Search for the strain along [001] under uniaxial stress that brings the band gap of GaP (zinc blende) to 1.36 eV, within 0.01 eV. The values are calculated with LDA in Elk. Structures: relaxed first with r2SCAN, a separate method. The calculations can be done at 0, +1.5, +3 and +4.5 % and at no other setting.

Start at 0 %. Result: 1.44 eV.

A value that is too high at an end setting leaves one direction open. The search takes that direction. +1.5 % gives 1.36 eV. This lies within the tolerance. The search ends.